### Setting the volume per atom of FeAg (R-3m) with the biaxial strain in the (10-10) plane: a worked example

We want the volume per atom of FeAg (R-3m) to equal 15.13 Å³, within 0.02 Å³. The setting we vary is the biaxial strain in the (10-10) plane. Each run is a MACE-MPA-0 calculation in MACE 0.3.16. Only the following settings can be chosen for a run: -0.8, 0, +0.8 and +1.6 %.

The first run is at -0.8 %. It gives 14.99 Å³.

The current value is too low. Here the physics helps, since stretching a crystal usually gives it more volume. The next setting is therefore 0 %. It gives 15.12 Å³. We have hit the target within the tolerance. The search is over.